The question is which of 10 crystals that contain vanadium has a degree of spin polarisation near the Fermi level of 43.4 %, within 3.0 %. To answer it, the degree of spin polarisation near the Fermi level is calculated with rVV10 in VASP, one candidate after the other. Below, the volume per atom of each candidate is given as found in earlier calculations.

```
candidate,structure,volume per atom (Å³)
HfVN2,R3m,13.19
ScVBr6,P-31m,29.46
ZrVS4,P-3m1,20.50
Ti2VSe2S4,P3m1,20.01
ZrVTe2S2,P-6m2,23.05
V3Ga,Pm-3n,13.83
VMoBr6,P-31m,28.12
HfVS4,C2/m,20.36
VMn,WC type,12.59
VMoCl6,P-31m,23.46
```

Within crystals that contain vanadium, those with a larger volume per atom have mostly shown a higher degree of spin polarisation near the Fermi level in earlier results, and this guides the search.

1. Calculating VMoCl6 first gives a degree of spin polarisation near the Fermi level of 78.7 %.
2. The result lies above the target. The next candidate therefore has a smaller volume per atom: Ti2VSe2S4, at 20.01 Å³, which gives 45.6 %.

This is the crystal that was sought, and no further candidates need to be checked.